Goal: find the strain along [1-100] under uniaxial stress at which NiO (R-3m) has a mean nearest-neighbour distance of 2.082 Å, give or take 0.002 Å. Method: rigid-ion Morse in LAMMPS. The runs are limited to the following settings: -3, -2, -1 and 0 %.

The first calculation, at -2 %, gives 2.072 Å. Stretching a crystal usually moves its atoms apart. Given that the value is too low, -1 % is the sensible next setting, and it gives 2.083 Å. This one is inside the tolerance, and the search ends with two runs. An interpolation between runs puts exactly 2.082 Å at about -1.09 %.